Question: at what biaxial strain in the (001) plane does the strain normal to the plane of MnCoAs4 (P2/m) reach -0.7 %, within 0.1 %? I answered this with PBEsol calculations in VASP. There are no runs outside -2, -1, +1 and +2 %, so intermediate settings cannot be checked.

I began at -1 % and got 0.4 %. The last value is too high, and a crystal that is stretched in a plane usually gets thinner across it. The next setting is therefore +2 %, with a result of -0.7 %. So +2 % is the answer, giving -0.7 % against a target of -0.7 %, after two runs.